The question is which biaxial strain in the (0001) plane gives Zn5TeSe2S2 (R3m) a volume per atom of 22.88 Å³, within 0.03 Å³. Runs at several settings with Stillinger-Weber in LAMMPS answer it. For reference, the available settings are -0.8, 0, +0.8 and +1.6 %, and no others.

Starting at +0.8 %, the calculation gives 23.10 Å³.

The value so far is too high. Since stretching a crystal usually gives it more volume, the next run moves to 0 %, which gives 22.90 Å³. That is close enough to the target of 22.88 Å³, and the search stops here.